We want to find the pressure at which the melting point of Rh (fcc) reaches 2617.81 K, within 20.00 K. We answer this with calculations using PBEsol in VASP 6.6.1. Melting points come from a machine-learned potential, with a correction to PBEsol. Only the following settings are possible for the runs: 0, 3, 6 and 12 GPa.

We start at 0 GPa. The result is 2221.10 K. The search started at one end of the range, and the result was too low. That leaves only the settings on one side. I chose 3 GPa for the next run. The result was 2364.62 K. The last two runs give a linear estimate of about 8.3 GPa. The nearest available setting is 6 GPa. It gives 2422.64 K.

The direction was right, but the step was too small. A run at 12 GPa, further along, gives 2626.12 K. So the target of 2617.81 K is met within the tolerance. It took four runs. An interpolation between the runs puts the exact value of 2617.81 K at about 11.75 GPa.